On the pressure required for a given change in volume per atom of Sn2Se3S (P3m1)

For Sn2Se3S (P3m1), the pressure is sought at which the change in volume per atom comes to -9.4 %, within 0.4 %. Each run is a calculation with PBE+D3(BJ) in GPAW. The set of settings at which calculations were possible is limited to 1.5, 3, 4.5 and 6 GPa.

The first calculation, at 3 GPa, gives -7.1 %. As the value is too high and the direction of change is not yet known, a further calculation is performed at 6 GPa. It gives -11.4 %. On a linear estimate from the last two points, the target should be reached at roughly 4.6 GPa. At 4.5 GPa, the nearest setting available, the calculation gives -9.4 %. The result is therefore within the tolerance, and the search concludes.

For reference, the table below lists every run discussed so far, arranged in the order of execution.

```json
[
  {"pressure (GPa)": 3, "change in volume (%)": -7.1},
  {"pressure (GPa)": 6, "change in volume (%)": -11.4},
  {"pressure (GPa)": 4.5, "change in volume (%)": -9.4}
]
```